This experiment searches 10 crystals that contain selenium for a band gap of 1.324 eV, allowing 0.040 eV either way. Each candidate is calculated separately with HSE06@PBE, using GPAW. The geometries come from a prior relaxation with r2SCAN+D3(BJ), a method other than the one used for the properties. The following table lists the candidates with their mean atomic mass, which is known beforehand.

| candidate | structure | mean atomic mass (u) |
|---|---|---|
| Ga8Te2Se3S3 | Cm | 71.6 |
| WSeS | P-3m1 | 98.3 |
| Mo2Se3S | P-3m1 | 76.8 |
| H2Se | P4_2nm | 27.0 |
| WSeS | Cm | 98.3 |
| WSe3 | P4/ncc | 105.2 |
| AgBiP2Se6 | R-3 | 85.3 |
| Al8Se5S3 | P3m1 | 44.2 |
| MoSeS | C2/m | 69.0 |
| Mo2Se3S | P-6m2 | 76.8 |

For crystals that contain selenium, earlier results suggest that the mean atomic mass and the band gap mostly move in opposite directions. Candidates with a higher mean atomic mass are therefore expected to have a smaller band gap.

The first candidate is WSe3, with a band gap of 0.816 eV. Because the last result falls short of the target, WSeS (P-3m1) is taken next for its lower mean atomic mass of 98.3 u. Its result is 1.306 eV. This value satisfies the tolerance, and the search among the crystals stops with this one.